Choice of pressure for a target lattice parameter a of GeSn2N4 (Pm)

The lattice parameter a of GeSn2N4 (Pm) should reach 8.427 Å, within 0.005 Å. The pressure needed for this is found by PET-OMAD-S calculations in UPET 0.3.1. Calculations are available only at 0, 2, 4 and 6 GPa.

We start at 0 GPa and obtain 8.445 Å. The result so far is too high. The search continues on the side indicated by the fact that pressure usually shortens the lattice parameters, with 4 GPa giving 8.379 Å. By linear estimate from the last two runs, the target lies at about 1.1 GPa. The run at 2 GPa, the nearest setting available, gives 8.426 Å. This lies within the tolerance, and the search is complete.